Determination of the strain along [100] under uniaxial stress at which PdPTe (Cm) attains a specified mean nearest-neighbour distance

The task is to find the strain along [100] under uniaxial stress at which PdPTe (Cm) has a mean nearest-neighbour distance of 2.466 Å, to within 0.001 Å. The answer is sought through LDA calculations in VASP. Only the settings -2, -1, 0, +1 and +2 % may be used for the runs.

A first run at 0 % gives 2.461 Å.

The last value was too low, and stretching a crystal usually moves its atoms apart. Accordingly, +2 % is tried next and yields 2.472 Å.

Linear estimation from the last two runs suggests +0.9 %. Taking the nearest available setting, +1 %, one obtains 2.466 Å.

That result lies within the tolerance, and the search is complete.